The thickness of a film with (100) faces is varied for Al2SbAs (P-4m2). The aim is a band gap of 0.47 eV, with a tolerance of 0.02 eV. VASP 6.6.1 computes each run with revTPSS. The geometry of each crystal was first relaxed with PBE. Only the following settings can be computed: 6.4, 10.6, 14.8 and 19.1 Å.

At 14.8 Å, the first run yields 0.53 eV. The result exceeds the target. We need a second point to see the trend. At 6.4 Å, the value is 0.00 eV. The results at 6.4 Å and 14.8 Å bracket the target. We try 10.6 Å, which lies in between. The value is 0.47 eV. This is within the tolerance. The search ends.

The runs are summarized in the following table. They appear in the order in which they were carried out.

| thickness (Å) | band gap (eV) |
|---|---|
| 14.8 | 0.53 |
| 6.4 | 0.00 |
| 10.6 | 0.47 |